For NiAs (NiAs type), the pressure is varied until the lattice parameter a is 3.57 Å within 0.01 Å. All runs use PET-MAD-S 1.6 in UPET. The settings open to calculation are 0, 5, 10 and 15 GPa, and no others.

The search starts at 10 GPa, with a result of 3.54 Å.

The current value is too low. It is known that pressure usually shortens the lattice parameters. The next setting is therefore 0 GPa, giving 3.61 Å.

A straight line through the last two runs reaches the target at about 5.7 GPa. The nearest available setting, 5 GPa, gives 3.57 Å.

The result is within the tolerance, and the search stops.